Calculations with PBE in VASP are used to find out at which biaxial strain in the (001) plane the in-plane stress of Sr2TiSnO6 (I4/m) equals -5.514 GPa, within 0.700 GPa. Only the following settings are available for runs: -2.4, -1.2, +1.2 and +2.4 %.

The first run, at -2.4 %, gives -6.886 GPa.

Here more stretching needs more tensile stress. With the value so far too low, that places the next run at -1.2 %, and the result there is -3.324 GPa.

Between -2.4 % and -1.2 %, which are adjacent settings, the result crosses the target of -5.514 GPa. Neither of them is within the tolerance, however. Of the two, -2.4 % comes closest with -6.886 GPa. Drawing a straight line between the two results, we would expect the target at about -1.9 %.